### Screening crystals of space group P3m1 for a target band gap

We look among 11 crystals of space group P3m1 for one with a band gap of 2.50 eV, within 0.10 eV. The band gap is calculated for one candidate at a time, with HSE06 in VASP. Structural relaxation was done separately, with PBE. The table lists the mean atomic mass of each candidate, which is already known.

| candidate | mean atomic mass (u) |
|---|---|
| Cd4TeSe3 | 101.8 |
| LiAlS2 | 24.5 |
| ScAlGa2N4 | 33.4 |
| ZnCdO2 | 52.4 |
| Ba2SO | 80.7 |
| YGaBN3 | 35.2 |
| RuWN2 | 78.2 |
| NaAlS2 | 28.5 |
| AlTlAsP | 84.3 |
| AlInBi2 | 139.9 |
| GaSnPbH | 99.2 |

Among crystals of space group P3m1, those with a higher mean atomic mass mostly have a smaller band gap, according to earlier results. The search uses this trend.

For ZnCdO2, the first candidate, the band gap is 1.44 eV. Since the value is too low, we try NaAlS2. Its mean atomic mass of 28.5 u is lower. The result is 1.64 eV. Below the target, the search moves to a lower mean atomic mass and takes LiAlS2 (24.5 u). This gives 2.56 eV. The result is close enough to 2.50 eV, so this is the crystal looked for.